**Effect of shear strain ε_xy on the shortest interatomic distance of InPd (CsCl type)**

Goal: find the shear strain ε_xy at which InPd (CsCl type) has a shortest interatomic distance of 2.837 Å, within 0.002 Å. We use PBE calculations in the unnamed code. The data set covers 0, +0.29, +0.86, +1.14, +1.43, +1.71 and +2 % and no other settings.

The search begins at 0 %, with a result of 2.863 Å. At the end setting of the first run, the value was too high. So the search can only move one way. +0.86 % comes next, with a result of 2.847 Å. A linear estimate places the target at about +1.40 %. So the next run is at +1.43 %, which gives 2.836 Å. That is within the tolerance. In total the search took three runs.